The question addressed is which of 12 crystals that contain gadolinium reaches a net spin moment per atom of 1.94 μB, within 0.07 μB. The net spin moment per atom is obtained candidate by candidate from PBEsol calculations in the unnamed code.

The volume per atom of each candidate is known from earlier calculations and is listed below.

| candidate | structure | volume per atom (Å³) |
|---|---|---|
| Gd3YCu2O8 | Amm2 | 12.4 |
| GdZnTl | P6_3/mmc | 22.6 |
| LaGdCuO4 | I4mm | 13.2 |
| Th2GdFe9 | R3m | 14.8 |
| Gd4BiSbN4 | P4/mmm | 20.5 |
| Gd2SeO2 | P-3m1 | 17.5 |
| GdCu5 | P6/mmm | 14.4 |
| Gd2GaAu2As | P-6m2 | 21.1 |
| LaGdCuO4 | Cmmm | 13.2 |
| Gd2SbO2 | I4/mmm | 19.6 |
| GdIr3 | Cu3Au type | 16.2 |
| GdCoNi4 | Cmmm | 13.2 |

For crystals that contain gadolinium, earlier results indicate that the net spin moment per atom is mostly larger where the volume per atom is larger. This trend is used to choose the next candidate.

The first candidate is LaGdCuO4 (I4mm), with a calculated net spin moment per atom of 1.00 μB. As the result falls short of the target, the next candidate should have a larger volume per atom. Gd2SeO2, at 17.5 Å³, is chosen and yields 2.80 μB. Drawing a straight line through the two most recent results, one expects the target at a volume per atom of roughly 15.4 Å³. Among those left, Th2GdFe9 (14.8 Å³) is nearest, and its result is 1.96 μB. This result matches the target within the tolerance, so the crystal is the one being looked for. The search required three runs.